## Candidates among crystals of space group I4mm for a wanted formation energy

The target was a formation energy of -0.8154 eV/atom, within 0.0900 eV/atom. The candidates were 12 crystals of space group I4mm. I calculated one at a time, with PBEsol in VASP 6.6.1. Earlier calculations give the mean nearest-neighbour distance for each candidate:

| candidate | mean nearest-neighbour distance (Å) |
|---|---|
| Pd3W2MoSi3 | 2.62 |
| Cs2SnI5Br | 3.08 |
| HfTi2C2N | 2.11 |
| Nb2V2Si4As3P | 2.53 |
| HfTi2N2O | 2.09 |
| HfTaWC3 | 2.21 |
| BaCo2AsP | 2.43 |
| Fe2CoPd2 | 2.48 |
| BaZrCuO4 | 2.09 |
| WGeO5 | 1.81 |
| SnPbTeO2 | 2.42 |
| CaYGaO4 | 2.01 |

Earlier results help here. For crystals of space group I4mm, those with a larger mean nearest-neighbour distance mostly show a higher formation energy. So the mean nearest-neighbour distance guides the search.

I started with SnPbTeO2, which gave -0.9407 eV/atom.

Too low. Next was Fe2CoPd2, with a larger mean nearest-neighbour distance of 2.48 Å. The result was 0.0132 eV/atom.

The value was too high, so the next candidate needed a smaller mean nearest-neighbour distance. BaCo2AsP has 2.43 Å. Its result was -0.7704 eV/atom.

This one fits, so I stopped here.